Screening crystals of three elements by band gap

Among 10 crystals of three elements, one with a band gap of 1.6 eV within 0.2 eV is the goal. We compute the band gap candidate by candidate with HSE06 in the unnamed plane-wave code. The structures we use had previously been relaxed with a different method, LDA. We already know the mean atomic mass of every candidate and list it below.

```
candidate  structure  mean atomic mass (u)
ScGaO3           R-3                    33
CdPt2Se3       P-3m1                   123
NbSbO4          Cmmm                    46
La3LuO6           Cm                    69
Cu2SeO            C2                    56
Sc3GaN4         Cmmm                    33
In4SbP3        P-43m                    84
HgPt2Se3       P-3m1                   138
Al2SbP3         P3m1                    45
WMoO6         P42_12                    47
```

The choice follows a trend from earlier results for crystals of three elements: those with a higher mean atomic mass mostly have a smaller band gap.

A calculation for Cu2SeO, the first candidate, yields 0.0 eV.

That is too low, so the next candidate has a lower mean atomic mass: ScGaO3, at 33 u. It gives 6.4 eV.

The linear estimate from the two latest results points to a mean atomic mass near 50 u. The closest remaining candidate is WMoO6, at 47 u, which yields 1.6 eV.

This crystal is the one the search looks for, so the search ends.